To find a density of states near the Fermi level of 0.33 states/eV per atom, within 0.02 states/eV per atom, among 12 crystals that contain molybdenum, I ran HSE06 calculations in the unnamed plane-wave code for one candidate after another.

From earlier calculations, the volume per atom is already available for all candidates:

```
candidate          volume per atom (Å³)
MoAs (P6_3/mmc)                    15.8
TaNb2Mo3 (P4/mmm)                  16.5
NbVMo2 (F-43m)                     15.3
Ti2CuMo (P4/mmm)                   15.2
MoO2 (P4_2/mnm)                    11.3
TaAlMoC (P6_3mc)                   13.6
Rh5Mo (P-62m)                      13.7
TaMoCN (R3m)                       10.6
Pt3Mo (I4/mmm)                     15.0
GaMo2C (R3m)                       13.0
Mo6Si2Ge (P-62m)                   14.6
AlCu2Mo (P4/mmm)                   13.2
```

As a guide, earlier results for crystals that contain molybdenum suggest that a larger volume per atom usually goes with a higher density of states near the Fermi level, and candidates are chosen on that basis. The first candidate is TaNb2Mo3, with a calculated density of states near the Fermi level of 0.58 states/eV per atom. Since the result is above the target, I chose a crystal with a smaller volume per atom, namely Mo6Si2Ge (14.6 Å³), which gave 0.39 states/eV per atom. Draw a straight line through the last two points. It reaches the target at a volume per atom of roughly 14.0 Å³. Rh5Mo, at 13.7 Å³, is the closest match left. It gives 0.69 states/eV per atom. For Rh5Mo, the outcome departed from the target instead of approaching it, indicating that the volume per atom is only a rough guide. Since the result is above the target, I chose a crystal with a smaller volume per atom, namely TaMoCN (10.6 Å³), which gave 0.26 states/eV per atom. A linear estimate from the last two results points to a volume per atom near 11.1 Å³. The closest remaining candidate is MoO2, at 11.3 Å³, which gives 0.07 states/eV per atom. The result for MoO2 moved away from the target, against the rule of thumb, so the volume per atom is evidently not all that counts. Since the result is below the target, I chose a crystal with a larger volume per atom, namely TaAlMoC (13.6 Å³), which gave 0.32 states/eV per atom. This is the crystal in question, and the search ends after six runs.